Search among 10 crystals of 5 elements for a mean nearest-neighbour distance of 1.97 Å, tolerance 0.02 Å. Method: PBE in VASP, one candidate per run. The mean atomic mass of each candidate is already known:

```
candidate             mean atomic mass (u)
InFeCo4NiSb (R3m)                    73.36
MgIn2Cd2SiO8 (Cm)                    45.35
BaSr2MgGe2O8 (P-3m1)                 43.58
ZnAl2In2CdO8 (Imm2)                  42.10
SrTiSnPbO6 (F-43m)                   55.74
MgZnSiSnO6 (R3)                      33.25
Zn2Cd3Te2Se2S (Cm)                   91.32
CsRbSnI4Br2 (Cm)                    111.61
Al3InSbAs2P (Pmm2)                   62.29
BaHfSnPbO6 (I-4)                     73.77
```

Earlier results on crystals of 5 elements are used here. In that group, the mean nearest-neighbour distance is mostly larger where the mean atomic mass is higher.

Run 1 is CsRbSnI4Br2. The mean nearest-neighbour distance comes out at 3.01 Å.

Too high. We choose BaSr2MgGe2O8, with a lower mean atomic mass of 43.58 u. It gives 1.95 Å.

This is the crystal that was looked for. The search ends after two runs.